We look for the biaxial strain in the (001) plane at which Al5AgSe8 (F-43m) has a band gap of 0.854 eV, within 0.040 eV, and run PBE+D3 calculations in GPAW 26.7.0 to find it. A relaxation with PBE provides the crystal structures for these calculations. Only -4.5, -3, -1.5 and 0 % are available as settings for the runs.

At 0 %, the first calculation yields 0.351 eV. We begin at the edge of the range and get a value that is too low. This leaves one direction open, so we continue with −3 % and obtain 0.855 eV. With this result inside the tolerance, the search is complete. Interpolation between the runs places an exact 0.854 eV at roughly −2.99 %.